Finding a crystal with a set substitution energy among gold-doped crystals that contain selenium

Among 10 gold-doped crystals that contain selenium, the aim was a substitution energy of 0.898 eV to within 0.040 eV. Each candidate was calculated in turn with MACE-MPA-0 in MACE. Earlier calculations had given the distance to the site's neighbours for every candidate, as listed below.

<table>
<tr><th>candidate</th><th>crystal structure</th><th>defect</th><th>mean distance to neighbours (Å)</th></tr>
<tr><td>InCuSe2</td><td>I-42d</td><td>Au-doped, cell of 32 atoms</td><td>2.6147</td></tr>
<tr><td>PdSe2</td><td>Pa-3</td><td>Au-doped, cell of 24 atoms</td><td>2.7429</td></tr>
<tr><td>Zn2CdSeS2</td><td>P3m1</td><td>Au-doped, cell of 24 atoms</td><td>2.5739</td></tr>
<tr><td>CdSe</td><td>zinc blende</td><td>Au-doped, cell of 32 atoms</td><td>2.6518</td></tr>
<tr><td>Zn2Cd4Se5S</td><td>P3m1</td><td>Au-doped, cell of 36 atoms</td><td>2.6636</td></tr>
<tr><td>ZnSe</td><td>zinc blende</td><td>Au-doped, cell of 32 atoms</td><td>2.6128</td></tr>
<tr><td>Cd3Hg3Te4Se2</td><td>Cm</td><td>Au-doped, cell of 24 atoms</td><td>2.7417</td></tr>
<tr><td>Mg2Cd4SeS5</td><td>P3m1</td><td>Au-doped, cell of 36 atoms</td><td>2.5922</td></tr>
<tr><td>MnSe</td><td>NiAs type</td><td>Au-doped, cell of 36 atoms</td><td>2.8313</td></tr>
<tr><td>MgZn6Te2Se5</td><td>R3m</td><td>Au-doped, cell of 42 atoms</td><td>2.7088</td></tr>
</table>

The choice was guided by earlier results for gold-doped crystals that contain selenium: a larger distance to the site's neighbours mostly went with a lower substitution energy.

1. For the first candidate, Au-doped Mg2Cd4SeS5, the substitution energy came out as 3.121 eV.
2. The result was above the target, so Au-doped MnSe came next, at a larger distance to the site's neighbours of 2.8313 Å. It gave 0.922 eV.

It met the target of 0.898 eV, so no further crystals were examined.